Which of 12 crystals that contain nitrogen has a shear modulus of 71.8 GPa, within 5.0 GPa? We calculate the shear modulus with PET-MAD-S 1.6 in UPET, one candidate at a time.

The table below gives the formation energy for each candidate, taken from earlier calculations.

| candidate | structure | formation energy (eV/atom) |
|---|---|---|
| TaWCN | R3m | -0.440 |
| Y2Sc3N5 | I4/mmm | -2.057 |
| AlGaInN3 | I4mm | -0.418 |
| Si2PbN4 | Pm | -0.280 |
| Zr5SiN6 | C2/m | -1.570 |
| Ba2VBiN4 | P4mm | -0.578 |
| Ti3VC2N2 | Cm | -1.405 |
| ScAlIn4N6 | Cm | -0.630 |
| TiVWN3 | Amm2 | -1.216 |
| AlN | zinc blende | -1.635 |
| YGa2InN4 | P3m1 | -0.657 |
| Ga5AsN4 | Cm | -0.441 |

Among crystals that contain nitrogen, a higher formation energy has mostly gone with a lower shear modulus in earlier results. This guides which candidate to try next.

The first candidate is Ga5AsN4, and its shear modulus comes out as 85.7 GPa. The result lies above the target, so we pick AlGaInN3, whose formation energy of -0.418 eV/atom is higher. Its result is 103.3 GPa. This goes against the rule: AlGaInN3 is further from the target, not closer. The formation energy evidently does not decide everything, and the search goes on. Since the result is above the target, the next candidate should have a higher formation energy. We choose Si2PbN4 (-0.280 eV/atom), which gives 72.9 GPa. That is within the tolerance, so the search ends with this crystal.